Sought is the crystal among 11 crystals of three elements with a maximum zone-centre phonon frequency without LO shift of 384.5 cm⁻¹, within 20.0 cm⁻¹. The maximum zone-centre phonon frequency without LO shift is calculated one candidate at a time with r2SCAN in the unnamed plane-wave code. Each candidate is listed below together with its known mean atomic mass.

```
candidate  structure  mean atomic mass (u)
Al4GaCo5      P4/mmm                  47.2
Zn3CdS4        P-43m                  54.6
AlCu2Ru        P-3m1                  63.8
ScInN2        Pmn2_1                  46.9
TiCrO3           R3c                  29.6
TiAlN2        P4/mmm                  25.7
RbNbO3          P4mm                  45.3
Zn2CdSe3        P3m1                  80.0
HfTiO4        P2_1/c                  48.4
TiTaGe2         Pmmm                  93.5
Ga2TeS2       I4_1md                  66.2
```

In choosing among the candidates, use is made of the observation that, for crystals of three elements, a higher mean atomic mass mostly goes with a lower maximum zone-centre phonon frequency without LO shift.

First, Al4GaCo5 is calculated. Its maximum zone-centre phonon frequency without LO shift is 427.5 cm⁻¹. The result is too high. HfTiO4, whose mean atomic mass is higher at 48.4 u, follows and gives 807.7 cm⁻¹. Contrary to the rule of thumb, HfTiO4 lies further from the target, which shows that the mean atomic mass alone does not decide. The search goes on. Since the value is too high, TiTaGe2 is calculated next for its higher mean atomic mass of 93.5 u. The result is 221.2 cm⁻¹. A straight line through the last two results puts the target at a mean atomic mass of about 80.9 u. Zn2CdSe3 comes nearest among those left (80.0 u) and gives 238.8 cm⁻¹. Too low. A lower mean atomic mass is chosen next, that of Ga2TeS2 (66.2 u), which yields 384.4 cm⁻¹. This matches 384.5 cm⁻¹ within the tolerance, so the search is concluded with this crystal.